## Searching among crystals that contain hafnium for a crystal with a chosen band gap

Among 8 crystals that contain hafnium, the aim is to find a crystal with a band gap of 0.192 eV, within 0.040 eV. Each candidate is calculated in turn, using rVV10 in the unnamed plane-wave code. Each candidate's formation energy has been calculated before, and the table below summarizes these results.

```
candidate          formation energy (eV/atom)
Hf2TeS3 (P3m1)                         −1.252
HfTi2Ge3O9 (P4mm)                      −2.403
HfSe2 (R-3m)                           −1.267
Hf3SeS5 (R3)                           −1.627
HfTeS (P3m1)                           −1.202
Hf3TiSe3S5 (P3m1)                      −1.473
HfTeSe (C2/m)                          −1.015
HfSi3Ge2C2 (P3m1)                       0.177
```

In earlier results for crystals that contain hafnium, crystals whose formation energy is higher mostly have a band gap that is smaller, which serves as a guide for the selection.

Starting the search, Hf2TeS3 is calculated first and gives 0.000 eV. Since the result lies below the target, a crystal with a lower formation energy is taken next: Hf3TiSe3S5, at −1.473 eV/atom, which gives 0.217 eV. This crystal is therefore the one the search was looking for, and the search ends after two runs.